The question considered here is at which strain along [100] under uniaxial stress the mean nearest-neighbour distance of Al7InN8 (Cm) reaches 1.908 Å, to within 0.001 Å. It is answered by calculations with PET-OMat-S in UPET. It should be understood that results can be obtained solely at -0.8, 0, +0.8 and +1.6 %.

Starting at +1.6 %, one obtains 1.917 Å. The value obtained so far is too high. Since stretching a crystal usually moves its atoms apart, the next run is made at +0.8 %, which gives 1.914 Å. A linear estimate from the last two results places the target near -0.80 %. The run is therefore made at -0.8 %, the closest setting available, and yields 1.907 Å. It agrees with the target of 1.908 Å within the tolerance, which concludes the search.

A complete list of the runs, arranged in the order in which they were made, is given below.

| strain (%) | mean nearest-neighbour distance (Å) |
|---|---|
| 1.6 | 1.917 |
| 0.8 | 1.914 |
| -0.8 | 1.907 |